The search concerns 11 crystals of four elements. The aim is to find one with an isotopically pure lattice thermal conductivity at 300 K of 9.6 W/(m K) ± 0.6 W/(m K), calculating the candidates one at a time with PBEsol in the unnamed plane-wave code.

Earlier calculations give the Debye temperature for every candidate. The values are as follows.

```
candidate    structure  elastic Debye temperature (K)
Cd5HgTe4Se2       P3m1                         156.48
In2CuAsSe2       I-4m2                         229.28
Cu2AgPSe4        I-42m                         231.73
HfSiSn2O8         Cmmm                         583.88
GaIn2SbAs2       I-4m2                         234.23
Sc2Al2InN5        C2/m                         780.00
Mg3Zn3Se2S4       P3m1                         300.19
Al2Ga2SbAs3       Amm2                         320.90
AlGaSbAs          P3m1                         294.98
AlGa3Bi2As2       Cmm2                         237.01
Zn3CdSeS3         P3m1                         289.11
```

In earlier results for crystals of four elements, the Debye temperature and the isotopically pure lattice thermal conductivity at 300 K mostly rise together: a higher Debye temperature comes with a higher isotopically pure lattice thermal conductivity at 300 K. The search uses this.

For the first candidate, Cd5HgTe4Se2, the calculated isotopically pure lattice thermal conductivity at 300 K is 1.8 W/(m K).

To raise the value, a candidate with a higher Debye temperature is taken: Al2Ga2SbAs3, at 320.90 K. The result is 24.3 W/(m K).

By a linear estimate from the last two results, the target corresponds to a Debye temperature near 213.48 K. In2CuAsSe2, with 229.28 K, is the closest remaining candidate and gives 7.6 W/(m K).

Joining the last two results by a straight line gives a Debye temperature of about 240.25 K for the target. AlGa3Bi2As2, whose Debye temperature is 237.01 K, is the nearest remaining choice and gives 9.7 W/(m K).

This crystal fulfils the condition. The search ends after four runs.